For Al2CoNi (P2/m), we searched for the biaxial strain in the (010) plane yielding a volume per atom of 12.086 Å³ within 0.020 Å³, with each run calculated at the MACE-MPA-0 level in MACE 0.3.16. Runs can be carried out only at -1.5, -0.75, 0, +0.75 and +1.5 %, with no intermediate settings.

We began at 0 %, which yields 12.295 Å³.
It is known that stretching a crystal usually gives it more volume. As the value reached so far is too high, the search moves to the side this points to, where -1.5 % gives 12.091 Å³.
The value is within the tolerance, which ends the search.